For HfFe2 (P6_3/mmc), the maximum atomic spin moment is to be brought to 1.80 μB within 0.01 μB by choosing the biaxial strain in the (0001) plane. Runs use PBEsol in Quantum ESPRESSO. Calculations are limited to -2, -1, 0, +1 and +2 %.

First run at -2 %: the result is 1.69 μB. Since the first run sat at the edge of the available settings and its value was too low, the remaining settings all lie on one side. Of these, 0 % is tried next and gives 1.77 μB. The last two runs, joined by a straight line, point to about +0.8 %. The run is made at +1 %, the nearest setting, and gives 1.80 μB. That is within the tolerance, so the search ends here.